We calculate the ionisation energy of 15 films with (100) faces one by one with LDA in SIESTA 5.4.2 until one reaches 7.658 eV within 0.200 eV. The following table shows the mean nearest-neighbour distance of each candidate, taken from earlier calculations.

```
candidate             crystal structure                     film  mean nearest-neighbour distance (Å)
MgF2(100)                        rutile                   13.9 Å                               1.9511
Y3P3Se2O10(100)                       –  10 Å, Se at the surface                               1.7401
Al2Ga2In2Sb3As3(100)                  –   8 Å, Sb at the surface                               2.5115
BaZnAsF(100)                     P4/nmm                    8.4 Å                               2.4855
GaInTeS(100)                     Pmn2_1                    8.2 Å                               2.5832
GeO2(100)                        rutile                   11.2 Å                               1.8631
HfO2(100)                      P4_2/nmc                    8.8 Å                               2.0338
Ca2SnO4(100)                       Pbam                    8.6 Å                               2.1225
Cd2TeSe(100)                     Pmn2_1                    8.9 Å                               2.6382
Cd3Br4F2(100)                    I4/mmm                   15.8 Å                               2.3947
Sc5InN6(100)                       C2/m                    6.8 Å                               2.1915
GeSnO4(100)                        Cmmm                    9.8 Å                               1.9137
SnO2(100)                      I4_1/amd                    4.0 Å                               2.0139
AlGaInAs3(100)                        –   8 Å, As at the surface                               2.4720
HfTiO4(100)                       I-4m2                    3.9 Å                               1.8786
```

For films with (100) faces, earlier results link a larger mean nearest-neighbour distance to a mostly lower ionisation energy, and the search relies on this link. For the first candidate, Cd3Br4F2(100), the calculation yields 7.061 eV. To bring the result up, we take a crystal with a smaller mean nearest-neighbour distance, namely Sc5InN6(100) at 2.1915 Å. Its result is 3.763 eV. The result for Sc5InN6(100) goes against the rule of thumb and away from the target, showing that the mean nearest-neighbour distance does not settle the question alone. We continue with GeO2(100), whose mean nearest-neighbour distance is smaller at 1.8631 Å, because the last result is too low. This yields 8.512 eV. Drawing a straight line through the two latest results, we expect the target at a mean nearest-neighbour distance of about 1.9222 Å. We take GeSnO4(100), at 1.9137 Å the closest left, and obtain 7.903 eV. Since the result is too high, the next candidate has a larger mean nearest-neighbour distance. We choose SnO2(100) (2.0139 Å) and obtain 7.528 eV. With this value within the tolerance, the search has found its crystal after five runs.